## Adjusting strain along [0001] under uniaxial stress to reach a target density in Mn3GaFe3Bi (P-6m2)

For Mn3GaFe3Bi (P-6m2), we look for the strain along [0001] under uniaxial stress that gives a density of 9.45 g/cm³ within 0.01 g/cm³. The density is calculated with PBE, using VASP. The available settings are -3, -2, -1 and 0 %. Values between them cannot be run.

The first run, at 0 %, gives 9.37 g/cm³. The next run uses -2 % and gives 9.45 g/cm³. This choice follows from two facts: the value so far is too low, and stretching a crystal usually lowers its density. This is within the tolerance, so the search ends.